The task is to find, among 12 crystals that contain ruthenium, a crystal with a density of 10.19 g/cm³ to within 0.20 g/cm³. Each candidate is calculated in turn with r2SCAN in the unnamed code. Each candidate's mean atomic mass, already known, appears in the table below.

| candidate | structure | mean atomic mass (u) |
|---|---|---|
| NbRuMo2 | P4/mmm | 96 |
| NbRuMo2 | F-43m | 96 |
| VIrRuGe | P4mm | 104 |
| Al3AuRu2 | P4/mmm | 80 |
| MnCo2Ni2Pt2Ru | P4/mmm | 98 |
| Zr2RuN3 | P-3m1 | 54 |
| TiTa2Ru3 | P4/mmm | 119 |
| Al2CuRu3 | P4/mmm | 70 |
| Ba2TaRuO6 | Fm-3m | 65 |
| Ba3ZrRu2O9 | P-3m1 | 57 |
| VRu | CsCl type | 76 |
| TaNbRu2 | P4/mmm | 119 |

The choice of candidates was guided by earlier results for crystals that contain ruthenium, in which a higher mean atomic mass mostly came with a higher density. The first candidate is TiTa2Ru3, whose density comes out as 12.93 g/cm³. The value exceeds the target, so the next candidate has a lower mean atomic mass. This is NbRuMo2 (P4/mmm), with 96 u, and it gives 10.24 g/cm³. Its value matches the target of 10.19 g/cm³ within the tolerance, so this crystal is the one the search was looking for.